**Searching crystals of space group R32 for a given mean nearest-neighbour distance**

We want to find, among 12 crystals of space group R32, a crystal with a mean nearest-neighbour distance of 2.78 Å, allowing 0.04 Å either way. The mean nearest-neighbour distance is calculated one candidate after another with PBEsol in GPAW 26.7.0. The table below gives the mean atomic mass of each candidate, which is known in advance.

```json
[
  {"candidate": "Ti2TaN3", "mean atomic mass (u)": 53},
  {"candidate": "AlInS3", "mean atomic mass (u)": 48},
  {"candidate": "PtMo2", "mean atomic mass (u)": 129},
  {"candidate": "SiO2", "mean atomic mass (u)": 20},
  {"candidate": "LaFe2BiO6", "mean atomic mass (u)": 56},
  {"candidate": "TaW2N3", "mean atomic mass (u)": 98},
  {"candidate": "AlInO3", "mean atomic mass (u)": 38},
  {"candidate": "AlInSe3", "mean atomic mass (u)": 76},
  {"candidate": "BaHfAl2O6", "mean atomic mass (u)": 47},
  {"candidate": "CaZrCo2O6", "mean atomic mass (u)": 35},
  {"candidate": "Cd5Sn", "mean atomic mass (u)": 113},
  {"candidate": "Ag5Sn", "mean atomic mass (u)": 110}
]
```

Among crystals of space group R32, earlier results show that a higher mean atomic mass mostly goes with a larger mean nearest-neighbour distance. This trend helps us decide which candidate to try next.

Beginning with AlInO3, we find 1.98 Å.

The value lies below the target, so the next candidate should have a higher mean atomic mass. We take TaW2N3, with 98 u, and obtain 2.19 Å.

Since the result is too low, we choose PtMo2, whose mean atomic mass of 129 u is higher. The calculation gives 2.75 Å.

With this result the search ends, since the crystal matches the target of 2.78 Å.